The electron affinity of films that contain thallium and the search for a given value

Using LDA in GPAW, I calculated the electron affinity for one candidate at a time, to find which of 9 films that contain thallium reaches 2.93 eV within 0.05 eV. The structures were not relaxed in these calculations but had been relaxed with PBEsol before. The following table gives the band gap of the candidates, taken from earlier calculations.

\begin{tabular}{lrrr}
\hline
candidate & crystal structure & film & band gap (eV) \\
\hline
TlBiTeSe(11-20) & R3m & 4.4 Å & 1.16 \\
TlHgSe(001) & – & 7 Å, Tl at the surface & 0.41 \\
In2Tl3I5(110) & – & 15 Å, In at the surface & 0.95 \\
CsTlICl(110) & P4mm & 13.7 Å & 2.76 \\
Rb2Tl3I5(110) & – & 15 Å, Rb at the surface & 1.76 \\
ZnTl2GeSe4(100) & I-42m & 11.9 Å & 0.52 \\
K2Tl3I5(110) & – & 15 Å, K at the surface & 1.76 \\
GaTlAsP(11-20) & P3m1 & 4.1 Å & 1.61 \\
TlI(110) & – & 15 Å, Tl at the surface & 1.46 \\
\hline
\end{tabular}

Among films that contain thallium, a larger band gap has mostly gone together with a smaller electron affinity in earlier results, and this guided the search.

I began with ZnTl2GeSe4(100), whose electron affinity came out as 5.22 eV. To bring the value down, the next crystal needed a larger band gap. I took CsTlICl(110), with 2.76 eV, and the result was 2.34 eV. The result being too low, the next candidate was Rb2Tl3I5(110), which has a smaller band gap (1.76 eV). It gave 2.95 eV. This is the crystal sought. The search took three runs in total.